### Which share of S replaced by Se gives MoTeS (single layer) the wanted mean nearest-neighbour distance

The mean nearest-neighbour distance of MoTeS (single layer) should come to 2.570 Å, within 0.004 Å. The question is which share of S replaced by Se achieves this, and Stillinger-Weber calculations in LAMMPS settle it. Runs were possible at a fixed set of values, namely 0, 25, 50, 75 and 100 %.

The search begins at 50 %, which gives 2.548 Å. The result lies below the target. A second run, at 100 %, is needed to find the direction. It yields 2.611 Å. By a linear estimate, the target lies near 67 %. The next run uses the closest setting, 75 %. It returns 2.569 Å. The value falls within the tolerance. With three runs, the search is complete.